Which biaxial strain in the (001) plane gives MgSiO3 (Pbcn) a density of 2.911 g/cm³, within 0.010 g/cm³? To find out, we ran rigid-ion Morse calculations in LAMMPS at several settings. The available settings for this search are -2.4, -1.2, 0, +1.2 and +2.4 %, so the answer has to be taken from these alone.

A first calculation at 0 % gives a value of 3.022 g/cm³. With the value too high, the choice of the next setting follows from the fact that stretching a crystal usually lowers its density. Accordingly, +1.2 % is tried next, and it yields 2.965 g/cm³. Based on a linear estimate through the last two runs, the target should lie at about +2.3 %. At +2.4 %, the nearest available setting, the result is 2.906 g/cm³. After three runs, the setting +2.4 % gives 2.906 g/cm³ and satisfies the target.